## Control of minimum direct gap in Mg2SiO4 (spinel) by strain along [001] under uniaxial stress

Using LAK in VASP 6.6.1, runs at several settings of the strain along [001] under uniaxial stress are made until the minimum direct gap of Mg2SiO4 (spinel) lies within 0.01 eV of 6.05 eV. The crystal structures were relaxed beforehand with PBEsol. Calculations are available only at 0, +0.8, +1.6 and +2.4 %.

The search begins at 0 %, with a result of 6.17 eV. With the extreme setting already giving too high a value, only settings in one direction are left to test. Next is +0.8 %, with a result of 6.11 eV.

A straight line through the last two runs reaches the target at about +1.60 %. The nearest available setting is +1.6 %, which gives 6.05 eV. With this result inside the tolerance, the search is complete after three runs.